Finding the biaxial strain in the (0001) plane that gives AlGaO3 (R3c) the maximum zone-centre phonon frequency without LO shift we want

Here is how I looked for the biaxial strain in the (0001) plane that brings the maximum zone-centre phonon frequency without LO shift of AlGaO3 (R3c) to 695.24 cm⁻¹, within 2.00 cm⁻¹. All runs used r2SCAN in the unnamed plane-wave code. Only 0, +1.2, +2.4 and +3.6 % are available as settings for these runs.

At 0 %, the first result was 728.74 cm⁻¹.

After the first result came back too high at an end of the range, the search could only go one way. +2.4 % was next in line and returned 695.05 cm⁻¹.

Since that falls inside the tolerance, no further runs were needed. In total it took two runs.